Using MACE-MPA-0 in MACE, we calculated the Debye temperature of one candidate at a time, looking among 8 crystals of space group P6_222 for a value of 285.0 K within 20.0 K.

For every candidate, the mean atomic mass had been known beforehand. The table below gave it.

```
candidate,mean atomic mass (u)
CrSi2,36
CaSeO4,31
VSi2,36
CaTeO4,39
NbSi2,50
MoSn2,111
MoPb2,170
TiSi2,35
```

For crystals of space group P6_222, earlier results indicated that a higher mean atomic mass mostly went with a lower Debye temperature. We used this to choose among the candidates.

The first candidate was CaSeO4, whose Debye temperature came out as 399.4 K. Being too high, the result led to the choice of NbSi2, a crystal with a higher mean atomic mass of 50 u, which yielded 661.7 K. Against expectation, NbSi2 took the result further from the target. This showed that more than mean atomic mass was involved, and the search continued. Since the last result was too high, a candidate with a higher mean atomic mass was taken. For MoSn2 (111 u), 283.9 K was obtained. This crystal fell within the tolerance, so the search was complete after three runs.